**Pressure needed for a given lattice parameter a in Si5Sn (Imm2)**

At which pressure does Si5Sn (Imm2) reach a lattice parameter a of 4.0224 Å, within 0.0020 Å? Runs with GFN1-xTB in tblite answer this. Runs are possible only at 0, 0.5, 1 and 1.5 GPa.

Run 1: 0 GPa, result 4.0259 Å.

Current result: too high. Because pressure usually shortens the lattice parameters, 0.5 GPa is the setting to try next. The run gives 4.0179 Å.

Result of the search: no setting fits. The neighbours 0 GPa and 0.5 GPa bracket 4.0224 Å, but both lie outside the tolerance. Closest is 0 GPa with 4.0259 Å. A straight line through both results crosses 4.0224 Å at roughly 0.22 GPa.